This search looks for a maximum gap near the Fermi level of 0.83 eV, within 0.07 eV, among 10 point defects in crystals that contain indium, calculating one candidate at a time with PBEsol in VASP 6.6.1.

The distance to the site's neighbours of every candidate is known from earlier calculations:

| candidate | crystal structure | defect | mean distance to neighbours (Å) |
|---|---|---|---|
| Sc5InN6 | P2/m | Mg-doped, cell of 24 atoms | 2.278 |
| Ga3InP4 | P-43m | Zn-doped, cell of 32 atoms | 2.355 |
| AlIn4P5 | R3m | Pb-doped, cell of 30 atoms | 2.680 |
| AlGaIn2O6 | P-6m2 | 16.7% Mg | 2.133 |
| GaInP2 | I-42d | Sn-doped, cell of 32 atoms | 2.540 |
| Al3Ga2InAs6 | Cm | Sn-doped, cell of 24 atoms | 2.649 |
| Sc3In2N5 | R-3m | Si-doped, cell of 30 atoms | 2.025 |
| AlInCdO4 | R3m | Si-doped, cell of 28 atoms | 1.773 |
| ScInO3 | R3c | Ti-doped, cell of 40 atoms | 2.034 |
| AlInO3 | R32 | Sn-doped, cell of 40 atoms | 2.129 |

In earlier results for point defects in crystals that contain indium, those with a larger distance to the site's neighbours mostly have a smaller maximum gap near the Fermi level. The choice of candidate follows this trend. First calculated is Sn-doped AlInO3: 2.17 eV. A larger distance to the site's neighbours should lower the result, so Sn-doped Al3Ga2InAs6 (2.649 Å) follows and gives 0.36 eV. The last two results, joined by a straight line, place the target at a distance to the site's neighbours of about 2.514 Å. Sn-doped GaInP2, at 2.540 Å, is nearest and gives 0.87 eV. This crystal fits the target, and no further candidates are needed.